### Target lattice parameter a: a search among crystals of space group P-43m

Target: a lattice parameter a of 6.3992 Å, within 0.0500 Å, among 9 crystals of space group P-43m. Candidates are calculated sequentially with RPBE in SIESTA. The candidates, with their known values of mean atomic mass, are as follows.

```
candidate	mean atomic mass (u)
SiSn3C4	54
In4AsP3	78
Hg4Te3Se	158
In4Sb3As	112
Zr4Co4Sb3As	87
Zr4Co4BiSb3	98
Hg4TeSe3	146
Ga3InSb4	101
In4AsN3	72
```

The search draws on a trend seen in earlier results for crystals of space group P-43m, where a higher mean atomic mass mostly comes with a larger lattice parameter a.

1. We begin with SiSn3C4, which gives 4.9518 Å.
2. The result lies below the target. We therefore move to a higher mean atomic mass and try Hg4TeSe3 (146 u), which gives 6.3724 Å.

With this result inside the tolerance, the crystal sought has been found.